This search looks for the biaxial strain in the (100) plane that gives YVO4 (I4_1/amd) a minimum direct gap of 2.959 eV, allowing 0.006 eV. All runs are done in GPAW with PBEsol. For this search, runs are limited to -2, -1, 0, +1 and +2 %.

At 0 %, the first calculation yields 2.881 eV. Below target. To find the direction, the next run is made at −1 %, which gives 2.917 eV.

Fitting a straight line to the last two results puts the target near −2.2 %. The run is made at −2 %, the nearest available setting, and gives 2.957 eV. The run at −2 % gives 2.957 eV, which meets the target of 2.959 eV. The search is complete after three runs.